Finding a target minimum optical phonon frequency among crystals that contain bismuth

The aim is to find, among 8 crystals that contain bismuth, one with a minimum optical phonon frequency of 44 cm⁻¹, within 2 cm⁻¹. Candidates are calculated one by one with PET-OMat-S in UPET 0.3.1. From earlier calculations, the bulk modulus values are as follows.

\begin{tabular}{lrr}
\hline
candidate & structure & bulk modulus (GPa) \\
\hline
Al2InBi3 & P3m1 & 34.91 \\
LaYAu2Bi4 & P4mm & 56.21 \\
ScGaBi2O6 & R3 & 101.48 \\
CaCuBi & Pnma & 47.98 \\
Cr2BiPO6 & R3 & 96.05 \\
Al4BiSb3 & Cm & 44.84 \\
HfPdBi & I4mm & 86.41 \\
LaPtBi & half-Heusler & 77.99 \\
\hline
\end{tabular}

Earlier results for crystals that contain bismuth show that those with a higher bulk modulus mostly have a higher minimum optical phonon frequency. This guides the choice. First calculated: CaCuBi, at 28 cm⁻¹. The result falls short of the target. Next is a crystal with a higher bulk modulus, LaYAu2Bi4 (56.21 GPa), which gives 29 cm⁻¹. To bring the value up, LaPtBi is taken next, with a higher bulk modulus of 77.99 GPa. It gives 82 cm⁻¹. After three runs, no match was found. The results so far and the rule that guided the search place the wanted bulk modulus between 56.21 GPa and 77.99 GPa, and no untried candidate falls in that range. The closest result was that of LaYAu2Bi4, at 29 cm⁻¹.